We want the volume per atom of Zn2HgTe3 (P1) to be 27.277 Å³, within 0.010 Å³. The question is which strain along [001] under uniaxial stress gives this. Calculations with SevenNet-l3i5+D3(BJ) in SevenNet 0.13.0 answer it. Only the following settings can be computed: -2.4, -1.2, 0, +1.2 and +2.4 %.

The first run is at 0 %. It gives 27.171 Å³. We have a value that is too low. It is known that stretching a crystal usually gives it more volume. This points to +2.4 % as the next setting. That run gives 27.280 Å³.

The target of 27.277 Å³ is reached within the tolerance. The search ends after two runs. For exactly 27.277 Å³, interpolation between the runs gives about +2.33 %.